Using PET-OMAD-S in UPET 0.3.1, we went through 16 aluminium-doped crystals one candidate at a time, looking for one with a substitution energy of 1.269 eV, within 0.090 eV. For reference, the table below lists the change in volume per atom of each candidate, taken from earlier calculations.

```
candidate,crystal structure,defect,change in volume (%)
BaCuSi2P3,P2_1/m,"Al-doped, cell of 28 atoms",0.28
Ti4Co7Ge6,Im-3m,"Al-doped, cell of 34 atoms",0.07
LaZn,CsCl type,"Al-doped, cell of 32 atoms",0.27
NbZn3,Cu3Au type,"Al-doped, cell of 32 atoms",0.16
Si6GeC3,Cm,"Al-doped, cell of 30 atoms",5.56
MgIn7,Fm-3m,"Al-doped, cell of 32 atoms",-0.15
Cd4Te3Se,Pm,"Al-doped, cell of 32 atoms",-0.67
PdSi,Pnma,"Al-doped, cell of 32 atoms",0.22
Hf2Ge,I4/mcm,"Al-doped, cell of 24 atoms",0.53
MgHgS2,R3m,"Al-doped, +1.5% biaxial strain in the (0001) plane, cell of 28 atoms",-0.71
Au5Sn,R32,"Al-doped, cell of 24 atoms",-1.62
CdSbS2Br,C2/m,"Al-doped, cell of 30 atoms",-0.95
TiTaSi2,P-6m2,"Al-doped, cell of 36 atoms",0.42
Si,Ia-3,"Al-doped, cell of 32 atoms",0.40
SiO2,P4_2/mnm,"Al-doped, cell of 24 atoms",1.92
Ti2GaN,P6_3/mmc,"Al-doped, cell of 32 atoms",0.22
```

In earlier results for aluminium-doped crystals, candidates with a larger change in volume per atom mostly also had a higher substitution energy, so we let the change in volume per atom steer the search.

For Al-doped Cd4Te3Se, the first candidate, we obtain 0.142 eV. To bring the result up, we pick a crystal with a larger change in volume per atom, namely Al-doped SiO2 (1.92 %), and obtain 1.450 eV. The result exceeds the target, which points to a smaller change in volume per atom. We therefore take Al-doped Hf2Ge (0.53 %) and obtain 1.247 eV. The result falls within the tolerance, so this is the crystal the search was after.